## Which of the sheets that contain sulfur has the wanted electron affinity

This search goes through 16 sheets that contain sulfur to find one with an electron affinity of 5.39 eV within 0.05 eV. Candidates are calculated one by one using rev-vdW-DF2 in VASP.

Here are the band gaps of the candidates, all from earlier calculations.

```
candidate           form  band gap (eV)
Sb2S3           3 layers           0.40
GaInS3      single layer           1.97
Al2Ge2S5    single layer           0.15
Pt2SnSe4S2  single layer           1.65
SnSO4           2 layers           3.85
WS2         single layer           1.89
SnPS3           3 layers           1.55
ZrS2            2 layers           1.03
MoS2            5 layers           0.98
ZrS3        single layer           1.09
HfS2            3 layers           1.10
ZrSnS4          2 layers           0.21
InS         single layer           1.76
Hf3Se5S         2 layers           0.54
In2SeS          2 layers           1.11
ZrHfS4          2 layers           1.04
```

Earlier results for sheets that contain sulfur show that those with a larger band gap mostly have a smaller electron affinity. We use this to guide the choice.

We start with Al2Ge2S5, which gives 5.49 eV. That is too high, so we move to a crystal with a larger band gap: ZrSnS4, at 0.21 eV. It gives 6.48 eV. The result for ZrSnS4 breaks the rule of thumb, a reminder that the band gap is not the only factor. The search continues. To bring the result down, we choose InS, whose band gap of 1.76 eV is larger. Its result is 4.82 eV. From a straight line through the last two results, the target should sit at a band gap of about 1.23 eV. In2SeS, with 1.11 eV, is the nearest remaining candidate and gives 4.94 eV. The value is below the target, so we go to a smaller band gap. Sb2S3, with 0.40 eV, gives 5.40 eV. This is the one we were looking for, found after five runs.